Screening crystals that contain zirconium by band gap

We want to find, among 10 crystals that contain zirconium, one with a band gap of 4.00 eV give or take 0.20 eV. Each candidate is calculated in turn using Quantum ESPRESSO with PBEsol. We started from structures that had been relaxed with PBE.

The table below lists the mean atomic mass of each candidate, which is already known.

| candidate | structure | mean atomic mass (u) |
|---|---|---|
| ZrHfO4 | Cmmm | 56 |
| CaZrO3 | Pnma | 36 |
| ZrTiSi2O8 | P1 | 27 |
| ZrCrN2 | P4/mmm | 43 |
| Sr2ZrRuO6 | C2/m | 46 |
| Sr2ZrNbO6 | P4/mmm | 46 |
| CaZrO3 | cubic perovskite | 36 |
| CaZrSi2Ge2 | Imm2 | 55 |
| ZrTiO4 | P4/mmm | 34 |
| ZrHf2CN2 | Imm2 | 81 |

Among crystals that contain zirconium, a higher mean atomic mass has mostly gone with a smaller band gap in earlier results, and the search uses this to choose candidates.

The first candidate is Sr2ZrNbO6, and its band gap comes out at 0.00 eV.

The result is below the target. Next is ZrTiSi2O8, whose mean atomic mass is lower at 27 u, and it comes out at 4.09 eV.

The result lies within the tolerance, which makes this crystal the answer.